The question is which of 11 crystals of space group P3m1 has a minimum direct gap of 1.2 eV, within 0.1 eV. I calculated candidates one at a time using r2SCAN in GPAW. All structures come from an earlier relaxation with PBEsol. I had the mean atomic mass for every candidate beforehand. Here it is:

\begin{tabular}{lr}
\hline
candidate & mean atomic mass (u) \\
\hline
ScAl2InN4 & 33.7 \\
GaAlP2 & 39.7 \\
MgZnGeO3 & 35.1 \\
Si5Sn & 43.2 \\
ZnCdSeS & 72.2 \\
HgCdSe2 & 117.7 \\
Zn5SnS6 & 53.2 \\
GeSiC2 & 31.2 \\
MgZn2TeS2 & 57.8 \\
ScGa2N3 & 37.7 \\
CsTiTlF6 & 55.5 \\
\hline
\end{tabular}

Among crystals of space group P3m1, a higher mean atomic mass has mostly gone with a smaller minimum direct gap in earlier results, so I let that guide which candidate to try. The first candidate is MgZn2TeS2, and its minimum direct gap comes out as 1.0 eV. Since the result is below the target, I picked Zn5SnS6, with a lower mean atomic mass of 53.2 u. Its result is 0.9 eV. For Zn5SnS6 the value went the wrong way despite its mean atomic mass. The rule of thumb does not hold every time, and I carried on. Since the result is below the target, I picked Si5Sn, with a lower mean atomic mass of 43.2 u. Its result is 0.7 eV. Si5Sn broke the rule of thumb, moving away from the target, so mean atomic mass is only a rough guide. The search continued. Since the result is below the target, I picked MgZnGeO3, with a lower mean atomic mass of 35.1 u. Its result is 1.2 eV. That is close enough to 1.2 eV, so the search ends with this crystal.